The task was to find the strain along [010] under uniaxial stress at which the uniaxial stress of Ag3Sn (Pmmn) reached -0.48 GPa, within 0.08 GPa. This was answered with calculations using PET-MAD-S 1.6 in UPET 0.3.1. Calculations were possible only at -1.5, -0.75, +0.75 and +1.5 %, so the search was restricted to these settings.

We started at +1.5 %, which gave 0.62 GPa.

So far the value had been too high. It is established that more stretching needs more tensile stress, so -0.75 % was chosen for the next run, and it gave -0.44 GPa.

That result was close enough to -0.48 GPa, so the search stopped after two runs.